A target maximum zone-centre phonon frequency without LO shift among crystals of space group P-4m2

Task: find, among 9 crystals of space group P-4m2, a crystal whose maximum zone-centre phonon frequency without LO shift is 303.5 cm⁻¹ (tolerance 20.0 cm⁻¹). Method: rSCAN, program: VASP, one candidate per run. The table gives the mean nearest-neighbour distance of the candidates, taken from earlier calculations.

| candidate | mean nearest-neighbour distance (Å) |
|---|---|
| InBP2 | 2.18 |
| GaInAs2 | 2.52 |
| GaBP2 | 2.11 |
| SiSnC2 | 1.98 |
| Al2SbAs | 2.54 |
| GaInSb2 | 2.72 |
| In2AsP | 2.59 |
| Mg3HgS4 | 2.46 |
| GaInN2 | 2.02 |

Earlier results for crystals of space group P-4m2 show that those with a larger mean nearest-neighbour distance mostly have a lower maximum zone-centre phonon frequency without LO shift. This guides the choice of the next candidate.

1. InBP2 is calculated first and gives 646.0 cm⁻¹.
2. Too high, so a larger mean nearest-neighbour distance is chosen: In2AsP, at 2.59 Å. Result: 293.6 cm⁻¹.

This crystal meets the target 303.5 cm⁻¹ within the tolerance, so it is the one sought. The search ends after two runs.